At which biaxial strain in the (0001) plane does the minimum direct gap of CdCl2 (R-3m) reach 4.183 eV, within 0.030 eV? Calculations with r2SCAN+D3(BJ)-ATM in the unnamed code answer this. Only the values -1, 0, +1 and +2 % can be sampled in the calculations.

We start at 0 %. The result is 4.367 eV. This is too high. One run does not show which way to go, so a second run is made at -1 %. It gives 4.389 eV.

The last step went the wrong way. The next run is at +1 %, on the other side, and gives 4.263 eV. From a straight line through the last two points, the target lies at about +2.3 %. The run at +2 % gives 4.134 eV. The search stops here with no result within the tolerance. The neighbouring settings +1 % and +2 % bracket the target of 4.183 eV. The closer one is +2 %, at 4.134 eV. A linear estimate between them puts the target at about +1.6 %.